Solving for biaxial strain in the (0001) plane: the effective electron mass of Al3SbAs2 (P3m1)

We look for the biaxial strain in the (0001) plane that brings the effective electron mass of Al3SbAs2 (P3m1) to 0.398 mₑ within 0.010 mₑ, using r2SCAN+D3(BJ) in VASP. Only -1, 0, +0.5 and +1 % are available as settings for the runs.

The first run, at 0 %, gives 0.214 mₑ. The value is too low. A single run cannot show the direction, so a second run at -1 % follows and gives 0.401 mₑ. We accept this result, since it falls within the tolerance around the target 0.398 mₑ. The search ends after two runs. An interpolation between the runs gives about -0.984 % for exactly 0.398 mₑ.